## Finding the uniaxial strain along x that gives GaN (wurtzite) a prescribed pressure

At what uniaxial strain along x does the pressure of GaN (wurtzite) come to 3.37 GPa? A result within 0.20 GPa is accepted, and each run is made with PBE in the unnamed plane-wave code. Only a limited set of settings is available for the calculations, namely -2.4, -1.8, -1.2 and -0.6 %.

The first run, at -2.4 %, gives 4.39 GPa. It is known that stretching a crystal lowers the pressure in it. With the current value too high, the setting is therefore moved to -1.8 %, and 3.25 GPa is obtained. Since this lies within the tolerance, no further run is needed.